### Finding the biaxial strain in the (001) plane that gives PtS (P4_2/mmc) the wanted density

Here the target is a density of 10.213 g/cm³ for PtS (P4_2/mmc), within 0.040 g/cm³, and the quantity we vary is the biaxial strain in the (001) plane. Calculations are done with r2SCAN in VASP. Keep in mind that calculations are available only at -4.5, -3, -1.5 and 0 %, so the answer has to be one of these settings.

We start at -3 % and obtain 10.471 g/cm³. So far the result is too high. Recall that stretching a crystal usually lowers its density. Following that, we try 0 % next and obtain 10.098 g/cm³.

A linear estimate from the last two points puts the target near -0.9 %. We take the closest setting, -1.5 %, and obtain 10.282 g/cm³. Between -1.5 % and 0 % there is no further setting to try, and neither of them is within the tolerance of the target, which lies between their results. The best we can report is -1.5 %, giving 10.282 g/cm³. If we draw a straight line between the two results, it crosses 10.213 g/cm³ near -0.9 %.

For reference, here are all the runs in the order they were carried out.

```
strain (%)  density (g/cm³)
-3                   10.471
0                    10.098
-1.5                 10.282
```